## Which of the crystals of four elements meets the Young's modulus target

Goal: find which of 14 crystals of four elements has a Young's modulus of 114 GPa, within 9 GPa. The Young's modulus is calculated for one candidate at a time with SevenNet-0 in SevenNet. Known volume per atom of the candidates, taken from earlier calculations:

| candidate | volume per atom (Å³) |
|---|---|
| ZrPbS2F2 (P4mm) | 17.4 |
| Li4Ag4SO3 (Imm2) | 16.2 |
| Sc2Al3GaN6 (P4mm) | 9.8 |
| SiGeSn2O8 (P2) | 10.4 |
| Sn4Pb2Te3Se3 (P2/m) | 31.1 |
| ZnCdHg2Te4 (Pmm2) | 34.8 |
| Al2CuPtRu2 (P4mm) | 13.6 |
| Al2GaBAs4 (P3m1) | 21.0 |
| LiYRhSb (F-43m) | 18.5 |
| Sr2ZrRuO6 (C2/m) | 13.5 |
| Fe2Co3Ni6Pt (Pm) | 11.3 |
| Co3RuSiGe (Pm) | 12.0 |
| SiGeSnO6 (Cc) | 13.1 |
| ZrMoCN (R3m) | 11.2 |

Earlier results for crystals of four elements show that those with a larger volume per atom mostly have a lower Young's modulus. This guides the choice.

Starting with Fe2Co3Ni6Pt: 156 GPa. The value lies above the target. A larger volume per atom is called for, and Al2CuPtRu2, at 13.6 Å³, gives 108 GPa. This is the crystal sought, and the search ends.